We ask at which strain along [0001] under uniaxial stress the volume per atom of Al2PN (R3m) reaches 14.66 Å³, within 0.01 Å³. PET-OMat-S+D3(BJ) calculations in UPET 0.3.1 answer this. Calculations are available only at -2.25, -1.5, -0.75 and 0 %.

A first run at -1.5 % yields 14.69 Å³.

The value so far is too high. Since stretching a crystal usually gives it more volume, the next run uses -2.25 %. It gives 14.65 Å³. The result lies within the tolerance. The search ends after two runs.